**Band gap of crystals of space group R-3c that contain oxygen: screening for a target value**

A crystal with a band gap of 8.6 eV (tolerance 0.2 eV) is sought among 12 crystals of space group R-3c that contain oxygen. Each candidate is calculated in turn, using PBE0 in VASP. The crystal structures had been relaxed beforehand with PBEsol. The candidates are listed with their known mean atomic masses:

| candidate | mean atomic mass (u) |
|---|---|
| AlBO3 | 17 |
| TiZnO3 | 32 |
| TiHgO3 | 59 |
| ScBO3 | 21 |
| Al2O3 | 20 |
| LaScO3 | 46 |
| Y2O3 | 45 |
| Ga2O3 | 37 |
| YAlO3 | 33 |
| LaAlO3 | 43 |
| Sc2O3 | 28 |
| InBO3 | 35 |

For crystals of space group R-3c that contain oxygen, a higher mean atomic mass has mostly been found together with a smaller band gap in earlier results. The next candidate was selected on this basis.

The first candidate is Y2O3. Its band gap comes out as 6.8 eV.

Since the result is too low, TiZnO3 follows, its mean atomic mass being lower at 32 u. It gives 4.8 eV.

Contrary to expectation, TiZnO3 lies further from the target. So the mean atomic mass alone does not decide the outcome, and the search goes on. Since the result is too low, AlBO3 follows, its mean atomic mass being lower at 17 u. It gives 8.6 eV.

This result meets the target of 8.6 eV, so the crystal sought has been found, after three runs.